**Search over biaxial strain in the (100) plane for a target minimum direct gap in Mg3AsP (Cmme)**

At which biaxial strain in the (100) plane does the minimum direct gap of Mg3AsP (Cmme) come to 0.851 eV, within 0.005 eV? This is determined by calculations with PBE in GPAW. No settings other than -3, -2, -1 and 0 % can be run.

At -2 %, the first calculation yields 0.835 eV.

The result lies below the target. A second run at -3 % is made to find the direction and yields 0.861 eV. Neither -3 % nor -2 % gives a result within tolerance, although the target of 0.851 eV lies between them and no setting exists in between. The better of the two is -3 %, at 0.861 eV. A linear estimate places the target at approximately -2.6 %.